### The Young's modulus across crystals of space group P1 that contain nitrogen and the choice of a candidate

In this protocol the Young's modulus of 16 crystals of space group P1 that contain nitrogen is calculated one crystal after the other with PET-MAD-S 1.6 in UPET 0.3.1 until one of them reaches 224.8 GPa within 8.0 GPa. For each candidate, the formation energy is already known from previous calculations, as the table shows.

| candidate | formation energy (eV/atom) |
|---|---|
| In8SbAs4PN2 | −0.126 |
| Al7GaP4N4 | −0.853 |
| Y2Sc4AlGaN8 | −1.719 |
| Mg4Si3GeN8 | −1.232 |
| AlIn5SbAs3PN | −0.273 |
| Mg4Si2GeSnN8 | −0.988 |
| ScGa4In3N8 | −0.561 |
| Al2Ga3InAs2N4 | −0.554 |
| Al3Ga5P4N4 | −0.585 |
| Mg4SiGe3N8 | −0.922 |
| Mg3ZnSi4N8 | −1.295 |
| Ga3In2AsN4 | −0.287 |
| ScAl2InN4 | −1.274 |
| Sc4AlGa2BN8 | −1.290 |
| ZrHf3SiCN2 | −1.263 |
| Si2Ge3SnN8 | −0.371 |

Among crystals of space group P1 that contain nitrogen, a higher formation energy has in earlier results mostly gone together with a lower Young's modulus. The search uses this to decide which candidate to try.

The calculation for Al7GaP4N4, the first candidate, yields 191.4 GPa. This is too low, so the next candidate should have a lower formation energy. We choose Mg4Si2GeSnN8, whose formation energy is −0.988 eV/atom, and obtain 230.3 GPa. This crystal thus meets the target within the tolerance, which concludes the search after two runs.